At which biaxial strain in the (001) plane does the in-plane stress of ReMo4 (C2/m) reach 3.995 GPa, within 0.500 GPa? This is answered here by calculations with PBEsol in SIESTA. The data set covers the settings -1, -0.5, +0.5 and +1 % and no others.

The first run, at -1 %, gives -4.897 GPa. Because more stretching needs more tensile stress, a result that is too low tells us which side to search on. The next run uses -0.5 % and gives -2.376 GPa.

The last step went the right way but not far enough, so the next run goes further, to +0.5 %. It gives 2.188 GPa. From the last two runs, a linear estimate places the target at roughly +0.90 %. The next run is at +1 %, the closest available setting, and yields 4.289 GPa. This is within the tolerance, so the search ends here.